Among 12 crystals that contain aluminium, the search looks for one with a shear modulus of 76 GPa (within 3 GPa). Each candidate is calculated separately with PBEsol in Quantum ESPRESSO. The table below lists the formation energy of each candidate, taken from earlier calculations.

```
candidate,structure,formation energy (eV/atom)
Al2Pd,antifluorite,-0.61
AlGa2PN2,I-4m2,-0.64
LiTiAlPd,F-43m,-0.60
BaAlGeH,P3m1,-0.57
Al3BP4,P-43m,-0.39
Al4SbAs3,P3m1,-0.33
Al4As3P,P-43m,-0.47
LaAlInN3,P3m1,-0.61
Al3RhRu2,P-3m1,-0.81
SrZrAl2O6,P4/mmm,-3.04
Al2GaP2N,Imm2,-0.50
Al2GaAs2P,I-4m2,-0.43
```

Within crystals that contain aluminium, previous results show an opposite trend between the two properties: as the formation energy increases, the shear modulus mostly decreases. The next candidate is chosen with this in mind.

The search starts with Al3BP4, whose shear modulus turns out to be 58 GPa.

To bring the result up, the search picks a crystal with a lower formation energy: Al3RhRu2 (-0.81 eV/atom). It gives 122 GPa.

A linear estimate from the last two results places the target near a formation energy of -0.51 eV/atom. The closest remaining candidate is Al2GaP2N, at -0.50 eV/atom. It gives 56 GPa.

Drawing a straight line through the last two points gives a formation energy of roughly -0.59 eV/atom for the target, and the nearest remaining candidate, LiTiAlPd (-0.60 eV/atom), yields 77 GPa.

The search stops here, since this crystal is the one that was looked for.